Let's find which of 12 films that contain gallium reaches an electron affinity of 3.80 eV, within 0.02 eV. The electron affinity of each candidate comes from PBEsol in VASP 6.6.1, one at a time.

We can start from what earlier calculations tell us, namely the band gap of each candidate:

| candidate | crystal structure | film | band gap (eV) |
|---|---|---|---|
| Ga3In2As5(100) | C2 | 18.5 Å | 0.84 |
| GaP(10-10) | wurtzite | 16.6 Å | 1.29 |
| AlGa3In2N6(10-10) | P31m | 9.9 Å | 1.21 |
| Al4GaSb5(11-20) | R3m | 4.4 Å | 1.29 |
| Ga5SbAs4(100) | Imm2 | 4.1 Å | 1.33 |
| GaIn4As2P3(11-20) | R3m | 6.2 Å | 0.45 |
| AlGa2In3As3P3(010) | Cm | 18.3 Å | 0.76 |
| AlGaPN(11-20) | P3m1 | 6.9 Å | 1.51 |
| GaIn2As2P(010) | Imm2 | 8.3 Å | 0.81 |
| Ga3AsN2(100) | Imm2 | 6.9 Å | 1.30 |
| GaInAsP(11-20) | R3m | 4.1 Å | 1.67 |
| Sc3Ga2N5(001) | C2/m | 19.7 Å | 1.05 |

So for films that contain gallium, the earlier results suggest a rule: when the band gap is larger, the electron affinity is mostly smaller. We use that to pick candidates.

1. First we calculate AlGa2In3As3P3(010). The result is 4.10 eV.
2. We're over the target, so the next candidate should have a larger band gap. AlGa3In2N6(10-10) has 1.21 eV, and it comes out at 4.25 eV.
3. The rule of thumb doesn't hold for AlGa3In2N6(10-10): the result got further from the target, so other things matter besides the band gap. Since that's too high, we look for a larger band gap. For AlGaPN(11-20) the band gap is 1.51 eV, and the result is 3.76 eV.
4. The result is below the target, so we pick a crystal with a smaller band gap, namely Ga5SbAs4(100) at 1.33 eV, and get 3.81 eV.

This is close enough to the target of 3.80 eV, so the search can stop with this crystal.